### The volume per atom of Cu2PbPN (P4/mmm) as a function of pressure: locating the target

For Cu2PbPN (P4/mmm), we are looking for the pressure that gives a volume per atom of 16.40 Å³ within 0.05 Å³. Each run is a PBE calculation in GPAW 26.7.0. For now, the set of settings we can run is limited to 0, 2, 4 and 6 GPa.

We started at 6 GPa and got 15.33 Å³. So far the result is too low. Since pressure lowers the volume per atom, we moved to 2 GPa next, and that gave 15.98 Å³. Following a straight line through the last two runs, the target should be near -0.6 GPa. At 0 GPa, the nearest setting available, we get 16.39 Å³. With that inside the tolerance, we can stop. The search used three runs altogether.